Search among crystals of space group R-3m that contain nitrogen for a crystal with the wanted Young's modulus

Candidates come from a set of 12 crystals of space group R-3m that contain nitrogen, and PET-OMAD-S calculations in UPET give the Young's modulus of each in turn until one reaches 237.57 GPa, within 10.00 GPa. Earlier calculations provide the following values of the formation energy for the candidates.

```
candidate   formation energy (eV/atom)
Sc2GaIn2N5                      -0.773
ScGaIn2N4                       -0.443
Nb4CN3                          -1.078
Sn2NCl                          -0.051
Ti3V2N5                         -1.649
Sr2HN                           -0.710
Sc2AlInN4                       -1.267
AlMoN2                          -0.904
ZnSiN2                          -0.524
Nb3Ru2N5                        -0.555
SnN3                             0.700
Ti2PN                           -1.477
```

The search draws on earlier results for crystals of space group R-3m that contain nitrogen, which show that a higher formation energy mostly comes with a lower Young's modulus.

For the first candidate, AlMoN2, the calculation yields a Young's modulus of 546.85 GPa.

Since the value is too high, the next choice is SnN3, with a higher formation energy of 0.700 eV/atom. The calculation returns 103.91 GPa.

We next calculate Sn2NCl, whose formation energy of -0.051 eV/atom lies nearest to the estimate of about 0.216 eV/atom from a straight line through the last two results. It gives 53.00 GPa.

With Sn2NCl, the result moves the wrong way despite the rule of thumb. Other factors besides the formation energy matter, and the search goes on. Since the value is too low, the next choice is Sc2GaIn2N5, with a lower formation energy of -0.773 eV/atom. The calculation returns 232.89 GPa.

Sc2GaIn2N5 meets the target with 232.89 GPa, after four runs.